The question is at which biaxial strain in the (0001) plane the maximum zone-centre phonon frequency without LO shift of Ti3Ga (P6_3/mmc) reaches 305.4 cm⁻¹, within 2.0 cm⁻¹. This is answered by calculations with PBEsol in the unnamed code. Apart from -1.5, -0.75, 0, +0.75 and +1.5 %, no settings are accessible to the runs.

The initial run was done at 0 % and yields 290.3 cm⁻¹. Because the value lies below the target and the direction is unknown after one run, a run at −0.75 % followed. It gives 297.8 cm⁻¹.

The linear estimate based on the last two points is about −1.51 %. Since −1.5 % is the nearest setting that can be used, it was run next and yields 305.1 cm⁻¹. With this, the tolerance is satisfied and the search was stopped.